PBEsol calculations in VASP are used to identify, among 13 crystals that contain lanthanum, a crystal whose minimum direct gap equals 1.070 eV within 0.100 eV. One candidate is calculated at a time. Values of the volume per atom from earlier calculations are given below for all candidates.

```
candidate          volume per atom (Å³)
K2La2SiC3O12 (Pm)                  13.9
LaYNb2O8 (P2)                      12.8
LaCuTe2 (R-3m)                     27.6
KLaBrN (R3m)                       24.7
LaCO (C2/m)                        16.7
La2YAu3O6 (C2/m)                   18.0
LaYGa2O6 (I-42m)                   11.3
La4Se3O4 (Amm2)                    20.4
LaYIn2O6 (P3m1)                    13.4
LaYAl2O6 (I-42m)                   10.4
LaScO3 (R-3c)                      13.1
LaGaO3 (I4/mcm)                    11.6
La2ZnNiO6 (R-3)                    11.4
```

The choice of candidates is guided by earlier results for crystals that contain lanthanum, in which those with a larger volume per atom mostly show a smaller minimum direct gap. LaYAl2O6 is calculated first and gives 3.605 eV. The value exceeds the target, so a candidate with a larger volume per atom is chosen. For KLaBrN (24.7 Å³), 2.505 eV is obtained. The result lies above the target, and the next candidate is therefore LaCuTe2, whose volume per atom is larger at 27.6 Å³. A value of 1.075 eV is obtained. This result is within the tolerance, so this crystal was identified as the one sought.